Screening of crystals that contain tin by effective hole mass

This entry records a search among 13 crystals that contain tin for one with an effective hole mass of 2.710 mₑ, to within 0.100 mₑ. Candidates are calculated one after another using GLLB-SC in GPAW. Prior to these calculations, all structures had been relaxed using r2SCAN. The table below lists the band gap of the candidates, taken from previous calculations.

| candidate | structure | band gap (eV) |
|---|---|---|
| SnBrCl | Cmmm | 2.8 |
| Si9Sn | I-4 | 1.0 |
| Ge3SnO8 | C2/m | 3.2 |
| Si8GeSn3 | C2 | 0.6 |
| GeSnS4 | I-4 | 3.8 |
| Si5Sn | P3m1 | 0.3 |
| Ge4SnTe5 | Cm | 0.7 |
| Ge2SnS3 | Cm | 0.5 |
| Zn5SnTe6 | P3m1 | 1.0 |
| MgSnSe3 | R-3 | 1.1 |
| Zn2SiSnO6 | R3 | 4.2 |
| Zn2GeSnO6 | R3 | 3.8 |
| SnS2 | I-42d | 3.6 |

Among crystals that contain tin, a larger band gap has in earlier results mostly gone with a larger effective hole mass, and the selection is made accordingly.

Starting with Ge2SnS3, the result was 0.496 mₑ. As the value is too low, the search moved to a larger band gap, choosing GeSnS4 (3.8 eV). The calculation gave 0.748 mₑ. The result falls short of the target. The next candidate is therefore Zn2SiSnO6, whose band gap is larger at 4.2 eV. Its result was 2.663 mₑ. The result matches the target of 2.710 mₑ, so this is the crystal that was looked for. The search took three runs.